Which of 9 films that contain aluminium has an ionisation energy of 5.08 eV, within 0.03 eV? Candidates are calculated one by one with AM05 in SIESTA. The crystal structures used here had been relaxed with PBE. Earlier calculations supply band gap for all candidates, listed below.

```
candidate          crystal structure    film  band gap (eV)
AlInAs2(11-20)                   R3m   6.3 Å           0.51
NaAlO2(010)                   Pna2_1  10.6 Å           3.08
Al5GaAs6(10-10)                 P31m  18.2 Å           1.35
AlGa2InAs4(11-20)                R3m  10.3 Å           0.91
Al3AsP2(11-20)                  P3m1   9.9 Å           0.86
Al2Ga3Sb5(11-20)                 R3m   8.8 Å           0.79
Al2GaInN4(11-20)                P3m1   8.1 Å           1.32
Al2InSb3(11-20)                 P3m1   6.7 Å           0.19
Al4GeO8(001)                    C2/m  22.8 Å           1.81
```

Among films that contain aluminium, earlier results link a larger band gap to a higher ionisation energy in most cases. The search uses this to pick the next candidate.

Starting with NaAlO2(010), the ionisation energy comes out as 5.52 eV. This is too high, so a crystal with a smaller band gap comes next: Al4GeO8(001), whose band gap is 1.81 eV. It gives 6.62 eV. Al4GeO8(001) breaks the rule of thumb. Other factors besides band gap matter here. Result too high. Next candidate Al2InSb3(11-20), band gap 0.19 eV, smaller than before. Result 4.67 eV. A straight line through the last two results puts the target at a band gap of about 0.53 eV. Closest remaining: AlInAs2(11-20) (0.51 eV), giving 5.08 eV. Match found after four runs: this is the crystal that was sought.